Which of 9 crystals that contain lead has a minimum direct gap of 1.10 eV, within 0.06 eV? I calculate the minimum direct gap with r2SCAN in VASP, one candidate at a time.

I already have the mean atomic mass for every candidate, as listed here.

```
candidate	structure	mean atomic mass (u)
ZrTi2Pb3O9	P4/mmm	63.5
BePb2SeS2	P3m1	94.4
BaTi2PbO6	P4/mmm	53.6
Mg5PbSe3S3	Cm	55.2
HfSnPb2O6	P4/mmm	80.8
HfPbO3	I4/m	86.7
Cs4GePb3Br12	Im-3m	109.2
HgPb3S4	P3m1	118.8
WPbO4	I4_1/a	75.8
```

For crystals that contain lead, a higher mean atomic mass has mostly gone with a smaller minimum direct gap in earlier results, and this guided my choice. For HfPbO3, the first candidate, I get 2.81 eV. The result is too high. I move to a higher mean atomic mass and try HgPb3S4 (118.8 u), which gives 1.14 eV. This crystal meets the target of 1.10 eV, which ends the search.